## ScAl2BiO6 (I-42m): lattice parameter c as a function of pressure

Which pressure gives ScAl2BiO6 (I-42m) a lattice parameter c of 7.431 Å? The tolerance is 0.005 Å. Runs with PBEsol in VASP 6.6.1 settle this. The permitted settings are 0, 4, 8 and 16 GPa. Runs at other settings are not possible.

The first run, at 16 GPa, gives 7.340 Å. It is known that pressure usually shortens the lattice parameters. The value reached so far is too low. The next run therefore uses 4 GPa. Its result is 7.414 Å. A straight line through the last two runs reaches the target at about 1.2 GPa. The nearest available setting is 0 GPa. It gives 7.440 Å. Between 0 GPa and 4 GPa there is no further setting. Their results enclose the target of 7.431 Å. Each misses the tolerance. The best available result is 7.440 Å, from 0 GPa. Interpolating linearly gives about 1.4 GPa for the target.